Using GFN1-xTB in tblite 0.8.0, we look for the biaxial strain in the (001) plane that brings the minimum direct gap of Si5GeN8 (I-4) to 4.540 eV, within 0.020 eV. The crystal structures were relaxed beforehand with PBE. We can run calculations at -3, -1.5, 0, +1.5 and +3 % and at no other settings.

Starting at 0 %, the result is 4.875 eV. The value is too high, but one run alone does not tell us which way to move. A second run at -3 % gives 4.949 eV. Wrong direction, then: the next run is on the other side, at +1.5 %, and gives 4.744 eV. That was a move in the right direction, though not far enough, so we go on to +3 %, which gives 4.551 eV. That is close enough to the target of 4.540 eV, and the search stops after four runs.